Target: a density of 14.60 g/cm³ for TaC (rock salt), within 0.02 g/cm³. Parameter: pressure. Method: PBE in GPAW 26.7.0. Only the settings 0, 2.5, 5, 7.5 and 10 GPa can be run.

The search starts at 0 GPa, with a result of 14.28 g/cm³.

Given that the present value is too low and that pressure raises the density, the appropriate next setting is 5 GPa. It gives 14.49 g/cm³.

A straight line through the last two points meets the target at about 7.6 GPa, so the next run is at 7.5 GPa, the nearest available setting. It gives 14.60 g/cm³.

Result: 7.5 GPa, with 14.60 g/cm³. The target of 14.60 g/cm³ is met after three runs.